Task: find which of 11 crystals that contain platinum has a Debye temperature of 106.57 K, within 9.00 K. The Debye temperature is calculated for one candidate at a time with PET-OMat-S in UPET 0.3.1. From earlier calculations, the candidates have the following values of volume per atom:

```
candidate	volume per atom (Å³)
MgPt2W (P4/mmm)	15.739
NiCu2Pt (Cm)	12.641
Cd2Pt (antifluorite)	22.519
Pt2Sn3 (P6_3/mmc)	22.351
PtPb (NiAs type)	23.246
VPd2PtSi4 (Pm)	14.786
Mn2NiPt (Pmmm)	13.646
Ni3PtW (Cm)	12.706
BaPtBi (P2_13)	33.200
LaCuPt4 (Cmmm)	18.332
Mn2Ni3Pd2Pt (Pmm2)	13.241
```

Among crystals that contain platinum, earlier results show that a larger volume per atom mostly goes with a lower Debye temperature. This guides the choice of candidates.

Run 1: NiCu2Pt, giving 320.24 K. To lower the result, PtPb is tried, with a larger volume per atom of 23.246 Å³. It gives 148.24 K. Too high. A candidate with a larger volume per atom is next, BaPtBi (33.200 Å³), which gives 111.35 K. This is the crystal being looked for. The search ends after three runs.